Using PET-MAD-S 1.6 in UPET, I searched for the biaxial strain in the (100) plane at which Sc2AlInN4 (I-4m2) has a mean nearest-neighbour distance of 2.11 Å, within 0.01 Å. As for the grid, it covers -0.8, 0, +0.8 and +1.6 % and nothing in between, since no other settings could be run.

I began at +0.8 % and got 2.14 Å.

Here the physics helps: stretching a crystal usually moves its atoms apart. With the current value too high, the search moves to -0.8 %, giving 2.11 Å. That is within tolerance of the target, so the search stops here.